For BaAl2SnO6 (P4/mmm), the pressure giving a lattice parameter a of 3.79 Å (within 0.01 Å) is determined by rigid-ion Morse calculations in LAMMPS. Runs can be made at 0, 4, 8 and 12 GPa and at no other settings.

The first run, at 12 GPa, gives 3.72 Å. Because pressure usually shortens the lattice parameters, a value that is too low points to the next setting, 4 GPa. It gives 3.77 Å. A straight line through the last two runs reaches the target at about 0.8 GPa. The nearest available setting, 0 GPa, gives 3.79 Å. The result meets the target of 3.79 Å within tolerance, so the search stops here, after three runs.